The goal is a band gap of 0.842 eV, within 0.080 eV. There are 9 crystals that contain phosphorus to choose from, and each is calculated with B3PW91 in PySCF only when needed. Before these calculations, the structures had been relaxed with another method, PBE.

The mean atomic mass of each candidate is already known and is listed below:

| candidate | structure | mean atomic mass (u) |
|---|---|---|
| Al2AsP | P-4m2 | 39.96 |
| InP | wurtzite | 72.90 |
| In4SbP3 | P-43m | 84.25 |
| In2AsP | P3m1 | 83.88 |
| AlInP2 | P-4m2 | 50.94 |
| Al2AsP | P3m1 | 39.96 |
| LiZnP | half-Heusler | 34.43 |
| Al2SbP | P-4m2 | 51.67 |
| GaIn2P3 | P3m1 | 65.38 |

For crystals that contain phosphorus, the mean atomic mass and the band gap mostly move in opposite directions in earlier results, with a higher mean atomic mass going with a smaller band gap. The choice below follows this.

1. The first candidate is InP, with a band gap of 1.481 eV.
2. With the value above the target, In4SbP3 is chosen for its higher mean atomic mass of 84.25 u. It yields 0.853 eV.

The search among the candidates therefore ends with this crystal, whose result lies within the tolerance.